Which of 9 crystals that contain nitrogen attains a Debye temperature of 738.08 K, within a tolerance of 20.00 K? Candidates are calculated in turn, at the MACE-MPA-0+D3(BJ) level in MACE.

The candidates, together with their mean atomic mass, already known, are set out below.

| candidate | mean atomic mass (u) |
|---|---|
| Al5GaN6 (P31m) | 24.06 |
| Sn3N4 (P6_3/m) | 58.88 |
| SiGe2PbN4O2 (P1) | 46.86 |
| Sc3GaN4 (Cmmm) | 32.58 |
| BaSr2Si6N2O12 (P-3) | 30.48 |
| ScAl2InN4 (Pmmm) | 33.72 |
| Y2ScInN4 (P2/m) | 49.20 |
| ZrHfN2O (Cm) | 62.75 |
| YScN2 (C2) | 40.47 |

The choice is guided by earlier results for crystals that contain nitrogen, in which the Debye temperature is mostly lower where the mean atomic mass is higher.

For Sc3GaN4, the first crystal calculated, the Debye temperature is 781.40 K.

Being too high, the result points towards a higher mean atomic mass. The choice falls on ScAl2InN4 (33.72 u), which gives 777.57 K.

To lower the result, a candidate with a higher mean atomic mass is needed, and YScN2 (40.47 u) is calculated next, giving 749.27 K.

As the value lies within the tolerance of the target, this crystal is the one sought, found after three runs.